At which share of Pt replaced by Ni does the density of Pt2Si (P-62m) equal 16.0 g/cm³, within 0.4 g/cm³? PBEsol calculations in VASP 6.6.1 are used to answer this. Runs are available at 0, 33.3, 50, 83.3 and 100 % and at no intermediate or further settings.

A first run at 100 % results in 7.6 g/cm³. With the first run at the edge of the range giving too low a value, the search could only move in one direction. 50 % was therefore used next and gave 12.1 g/cm³. A straight line through the last two runs reaches the target at about 7 %. The nearest available setting is 0 %, which gives 16.1 g/cm³. This is sufficiently close to the target of 16.0 g/cm³, so the search ends after three runs.